# Matching a desired minimum direct gap within crystals of space group C2/m

A crystal with a minimum direct gap of 1.3 eV, within 0.1 eV, is sought among 10 crystals of space group C2/m. One candidate at a time is calculated with LDA in SIESTA 5.4.2.

The mean nearest-neighbour distance of each candidate is known from earlier calculations. The values are listed below.

```json
[
  {"candidate": "GaCuBr4", "mean nearest-neighbour distance (Å)": 2.54},
  {"candidate": "AlInCu2O4", "mean nearest-neighbour distance (Å)": 1.87},
  {"candidate": "Si3CO8", "mean nearest-neighbour distance (Å)": 1.66},
  {"candidate": "GaSbS3", "mean nearest-neighbour distance (Å)": 2.40},
  {"candidate": "W2Se3S", "mean nearest-neighbour distance (Å)": 2.46},
  {"candidate": "Sc2Si2O7", "mean nearest-neighbour distance (Å)": 1.70},
  {"candidate": "Sc2Sn2O7", "mean nearest-neighbour distance (Å)": 1.97},
  {"candidate": "Mg2C3", "mean nearest-neighbour distance (Å)": 1.70},
  {"candidate": "Sc2Ge2O7", "mean nearest-neighbour distance (Å)": 1.81},
  {"candidate": "Ga3AlN4", "mean nearest-neighbour distance (Å)": 2.05}
]
```

We rely on a trend found in earlier results for crystals of space group C2/m. A larger mean nearest-neighbour distance there mostly comes with a smaller minimum direct gap. This trend informs which candidate to try. For Mg2C3, the first candidate, the minimum direct gap is 2.3 eV. The value lies above the target. The next choice is AlInCu2O4, with a larger mean nearest-neighbour distance of 1.87 Å. It gives 1.3 eV. The crystal therefore meets the target. No further candidates were examined.